A worked example: screening sheets that contain molybdenum by energy above the bulk

The task is to pick, from 8 sheets that contain molybdenum, a crystal whose energy above the bulk is 0.54 J/m², give or take 0.01 J/m². Each candidate is calculated in turn with PBE+D3(BJ), using VASP 6.6.1.

For each candidate, the mean nearest-neighbour distance is already known from earlier calculations. The table that follows lists them.

| candidate | form | mean nearest-neighbour distance (Å) |
|---|---|---|
| Ta2Mo2O11 | single layer | 1.81 |
| MoSnSe2S2 | 2 layers | 2.48 |
| Nb3MoS8 | 2 layers | 2.44 |
| Mo3SnTe8 | 2 layers | 2.78 |
| W2Mo2Te7S | single layer | 2.66 |
| WMoTe3S | 2 layers | 2.56 |
| ReWMo2S8 | 2 layers | 2.40 |
| MoAsF | single layer | 2.32 |

Among sheets that contain molybdenum, a larger mean nearest-neighbour distance mostly goes together with a higher energy above the bulk, as earlier results show. This gives us a useful hint for choosing the next candidate.

We start with WMoTe3S, whose energy above the bulk comes out as 0.60 J/m². Since the value exceeds the target, the next candidate should have a smaller mean nearest-neighbour distance. The calculation for MoAsF, whose mean nearest-neighbour distance is 2.32 Å, gives 0.43 J/m². From a straight line through the two most recent results, we aim for a mean nearest-neighbour distance of about 2.48 Å. The nearest candidate left is MoSnSe2S2, at 2.48 Å, and the calculation gives 0.50 J/m². The search has now run its course without finding the crystal it was looking for. Based on the results and the rule we followed, the mean nearest-neighbour distance of that crystal should lie between 2.48 Å and 2.56 Å. The remaining candidates all lie outside this range. For reference, the closest result was that of MoSnSe2S2, at 0.50 J/m².